### Matching a wanted formation energy across crystals that contain aluminium

Which of 15 crystals that contain aluminium has a formation energy of −0.59 eV/atom, within 0.10 eV/atom? We calculate the formation energy for one candidate at a time, with AM05 in Quantum ESPRESSO. Earlier work gives us the volume per atom for all candidates. The table collects them.

```
candidate          volume per atom (Å³)
Al2CuAg (P-6m2)                   14.69
ScAlO3 (R3c)                       9.83
AlRu3 (Pm-3n)                     13.66
Sc3AlN4 (Pmmm)                    10.51
Al4SbAs3 (P3m1)                   24.49
NbMn2Al (Heusler)                 12.98
YAlO3 (R32)                       11.40
AlCo (CsCl type)                  11.20
YAlN2 (P4/mmm)                    11.97
TaAlO4 (I-4m2)                    11.56
Sc2AlInN4 (Pmmm)                  10.87
Al2Ni7Ge2 (P-6m2)                 11.87
Al2NiAg (P-6m2)                   14.14
TiAlFeCo (F-43m)                  11.76
Y2ScAlO6 (P-6m2)                  12.60
```

We draw on earlier results for crystals that contain aluminium. In these, a larger volume per atom mostly means a higher formation energy. That steers the choice. Candidate one is Al2NiAg. The calculation gives −0.27 eV/atom. Above the target. Next comes AlRu3, with a smaller volume per atom of 13.66 Å³. It gives 0.09 eV/atom. Against expectation, AlRu3 takes us further from the target. Other factors besides the volume per atom matter. We keep searching. We need a lower value, so we move to a smaller volume per atom. TiAlFeCo has 11.76 Å³ and gives −0.60 eV/atom. This is within the tolerance of the target, and the search stops after three runs.